Search over strain along [100] under uniaxial stress for a given density of TiMoN (I4_1md)

This search varies the strain along [100] under uniaxial stress for TiMoN (I4_1md). The target density is 7.216 g/cm³, within 0.006 g/cm³. Each run is a calculation with PET-MAD-S 1.6 in UPET. Calculations can be done at -2.4, -1.2, 0, +1.2 and +2.4 % and at no other setting.

Start at 0 %. The run gives 7.243 g/cm³.

The value is too high. We know that stretching a crystal usually lowers its density. So we move to +1.2 %. The result is 7.215 g/cm³.

The target 7.216 g/cm³ is met within the tolerance. The search ends here.

Interpolation between the runs puts exactly 7.216 g/cm³ at about +1.16 %.